**Candidates for a given mean nearest-neighbour distance among crystals of space group C2 that contain phosphorus**

It is to be found which of 14 crystals of space group C2 that contain phosphorus reaches a mean nearest-neighbour distance of 2.4520 Å to within 0.0090 Å. For this, PET-MAD-S 1.6 calculations in UPET are run on one candidate at a time.

Known values of the mean atomic mass are available for every candidate, as listed here.

| candidate | mean atomic mass (u) |
|---|---|
| Ta2Nb2AsP3 | 89.44 |
| Al6Sb2AsP3 | 47.77 |
| Al2AsP | 39.96 |
| Al2Ga2P3N | 37.54 |
| TaNb3P4 | 72.95 |
| Nb4P4SeS3 | 55.89 |
| In2AsP | 83.88 |
| Al5As2P3 | 37.77 |
| Ta3NbAs3P | 111.44 |
| Cd2Ge2Sb3P | 95.79 |
| Zn3CuSiSn3P8 | 55.73 |
| In5As2P3 | 81.69 |
| AlIn4As3P2 | 77.30 |
| Zn4SiSn3P8 | 55.85 |

For crystals of space group C2 that contain phosphorus, it is known from earlier results that a higher mean atomic mass mostly goes with a larger mean nearest-neighbour distance. Candidates are chosen with this in mind. A first calculation was made for Al2AsP, giving 2.4005 Å. The value is too low. The search moves to a higher mean atomic mass. For Al6Sb2AsP3, with 47.77 u, the result is 2.4513 Å. With this result, the crystal sought is identified, and the search is stopped.